How to tune the mean nearest-neighbour distance of GaInN2 (Cm) through the share of Ga replaced by Al

For GaInN2 (Cm), we want to find the share of Ga replaced by Al at which the mean nearest-neighbour distance comes to 2.03 Å, within 0.01 Å. We answer this with calculations using PBE+D3(BJ) in SIESTA 5.4.2. It helps to know from the start that runs are possible only at 0, 33.3, 66.7 and 100 % and at no setting in between.

As a starting point we choose 66.7 %, and the calculation gives 1.99 Å.

We are too low so far. A single run does not show which way to go, so a second run at 0 % is needed. It gives 2.03 Å.

That result lies within the tolerance, and we can stop here. The search took two runs.